Matching a volume per atom within crystals of space group R3m that contain arsenic

Among 10 crystals of space group R3m that contain arsenic, one with a volume per atom of 22.0 Å³ (tolerance 0.5 Å³) is wanted. Candidates are calculated singly with revTPSS in VASP. The table below lists the known mean atomic mass for every candidate.

```
candidate  mean atomic mass (u)
BePbAs2                   91.51
Al5As4P                   46.56
BeSiAs2                   46.74
In5Sb4As                 113.61
K4ZnAsP                   46.81
In2AsP                    83.88
BeSnAs2                   69.39
GaAlAs2                   61.64
GaInSbAs                  95.31
Al2SbAs                   62.66
```

Previous results for crystals of space group R3m that contain arsenic show mean atomic mass and volume per atom rising together in most cases, with a higher mean atomic mass usually paired with a larger volume per atom. This guides the selection. For GaInSbAs, the first candidate, the calculated volume per atom is 28.7 Å³. Too high. The next candidate, Al2SbAs, has a lower mean atomic mass of 62.66 u and gives 26.1 Å³. Above the target, so the search turns to a lower mean atomic mass. Al5As4P, at 46.56 u, yields 22.5 Å³. The search therefore ends here, with this crystal as the one sought.